Objective: the biaxial strain in the (0001) plane at which Ti3SiC2 (P6_3/mmc) has an in-plane stress of 5.16 GPa, to within 1.00 GPa. Method: PBE as implemented in VASP. Calculations are available only at the following settings: -3, -1.5, +1.5 and +3 %.

Starting at −3 %, the calculation returns −13.17 GPa. It is known that more stretching needs more tensile stress. As the value so far is too low, the search moves to −1.5 %, which gives −6.27 GPa.

Taking the last two results as linear gives about +1.0 % for the target. The nearest available setting is +1.5 %, with 5.67 GPa. As this is within tolerance of the target value, no further runs are needed.